I had 14 crystals that contain hydrogen and wanted one with a band gap of 0.72 eV, give or take 0.10 eV. Using PBEsol in VASP, I calculated the band gap for one candidate after another.

For every candidate, the mean atomic mass is already known:

```
candidate         mean atomic mass (u)
Li6H5F (C2/m)                     5.47
Mg2SnH2O5 (Imm2)                 24.93
PtH4 (I4_1md)                    39.82
RbGaH8N4 (P4/n)                  15.66
Li2HSCl (Imma)                   16.48
AgH (wurtzite)                   54.44
Cu6HS2Cl (C2)                    48.19
CePrH4 (R-3m)                    47.51
KH2N (I-4)                       13.78
KAuH2S2 (Pm)                     50.37
RbCuH2O2 (C2)                    30.50
ZnH2SO5 (P-1)                    19.94
BaMgFeH6 (F-43m)                 24.84
RbLiH2O2 (Pm)                    21.07
```

Earlier results for crystals that contain hydrogen show that those with a higher mean atomic mass mostly have a smaller band gap, and I used this to guide my choice.

1. I started with Li2HSCl, which gives 3.71 eV.
2. That is too high, so next comes a crystal with a higher mean atomic mass: KAuH2S2, with 50.37 u. It gives 1.23 eV.
3. Since the value is too high, I chose AgH, with a mean atomic mass of 54.44 u, which is higher. The result is 0.76 eV.

AgH meets the target with 0.76 eV, after three runs.